A search over the biaxial strain in the (100) plane for a given volume per atom of SnO2 (rutile)

The exercise asked at which biaxial strain in the (100) plane the volume per atom of SnO2 (rutile) reached 12.299 Å³, within 0.010 Å³. Calculations with PBEsol in VASP were used to answer it. Calculations were limited to the settings -0.75, 0, +0.75 and +1.5 %.

At 0 %, the first calculation gave 12.214 Å³. Given a value that was too low, and given that stretching a crystal usually gives it more volume, the search moved to +0.75 %. The calculation returned 12.275 Å³. The last step went the right way but not far enough, so the next run was made further on, at +1.5 %. It gave 12.334 Å³. Between +0.75 % and +1.5 % there were no further settings to try. The target, 12.299 Å³, lay between their results, and both missed it by more than the tolerance. The closest result was 12.275 Å³, from +0.75 %. A linear interpolation reached the target at about +1.06 %.